Among 11 films that contain silicon, is there one whose work function comes to 3.6 eV, within 0.1 eV? The work function of each candidate is worked out in turn, using PBE in CP2K. Here are the candidates alongside their mean nearest-neighbour distance, as found in earlier calculations.

| candidate | crystal structure | film | mean nearest-neighbour distance (Å) |
|---|---|---|---|
| TiSi(001) | Pnma | 4.9 Å | 2.47 |
| MoSi2(0001) | P6_222 | 8.8 Å | 2.50 |
| CoNiSi2(100) | P2_1 | 4.4 Å | 2.29 |
| Ti2Ir2Si3Ge(010) | – | 9 Å, Ge at the surface | 2.42 |
| TiWSi2(010) | – | 8 Å, W at the surface | 2.62 |
| CaSiGe(11-20) | R3m | 7.8 Å | 2.61 |
| CoPdSi2(100) | P2_1 | 4.6 Å | 2.35 |
| MoSiGe(100) | Cmmm | 9.3 Å | 2.58 |
| WSiGe(001) | Cmcm | 9.2 Å | 2.56 |
| CoNiSiGe(001) | – | 9 Å, Co at the surface | 2.34 |
| RhSi(010) | P2_1/c | 4.6 Å | 2.39 |

Earlier results for films that contain silicon show that those with a larger mean nearest-neighbour distance mostly have a smaller work function, which helps to guide the choice. For CaSiGe(11-20), the first crystal calculated, the work function is 3.3 eV. Too low, so we turn to a smaller mean nearest-neighbour distance, choosing WSiGe(001) (2.56 Å), which gives 4.6 eV. The last result is too high. Going to a larger mean nearest-neighbour distance means MoSiGe(100), with 2.58 Å, and its result is 4.4 eV. That brings the search to a close, empty-handed. Both the rule used to pick candidates and the results in hand indicate that the crystal sought would have a mean nearest-neighbour distance in the range from 2.58 Å to 2.61 Å. There is, though, no candidate yet to be tried within that range. Across all three runs, the nearest figure was 3.3 eV, for CaSiGe(11-20).